Finding the pressure that gives NbMoSeS3 (P3m1) a target volume per atom

We want the volume per atom of NbMoSeS3 (P3m1) to come to 18.31 Å³, give or take 0.08 Å³, and we look for the pressure that does this. Each run is an r2SCAN+D3(BJ) calculation in VASP. Our choice is restricted to 0, 1.5, 3 and 6 GPa, because these are the only settings at which a run can be done.

We begin with 0 GPa, which gives 19.22 Å³. At this point the value is too high. Recall that pressure lowers the volume per atom. Following this, we move to 1.5 GPa, which gives 18.68 Å³. A linear estimate from the last two runs puts the target near 2.5 GPa. We run at 3 GPa, the closest available setting, and get 18.25 Å³. With this, we are within the tolerance of the target, and no further runs are needed.